The aim is to find, among 12 crystals that contain barium, one whose Young's modulus equals 173.8 GPa within 8.0 GPa. Candidates are calculated one at a time with PBEsol, using VASP.

For each candidate, the formation energy from earlier calculations is given below.

```
candidate	structure	formation energy (eV/atom)
Ba2FeWO6	Fm-3m	-2.49
BaTiS3	P3m1	-1.39
Ba2ZrTiO6	Fm-3m	-3.31
BaSrCu2S2F2	P4mm	-2.12
BaZn2P2	I4/mmm	-0.67
BaWO3	cubic perovskite	-2.51
Ba2WMoO8	I-4	-2.67
Ba2AuClO2	R-3m	-2.14
BaTa2O6	Pbam	-3.09
BaGa2	P6/mmm	-0.48
BaSrAl8	Cmmm	-0.23
Ba2TaAsO6	Fm-3m	-2.60
```

For crystals that contain barium, earlier results indicate that the Young's modulus is mostly lower where the formation energy is higher. This trend guides the search.

For BaSrCu2S2F2, the first candidate, the Young's modulus comes out as 90.5 GPa. Since the result falls short of the target, the next candidate has a lower formation energy. This is BaTa2O6 (-3.09 eV/atom), which gives 173.9 GPa. This crystal meets the target, and no further candidates are examined.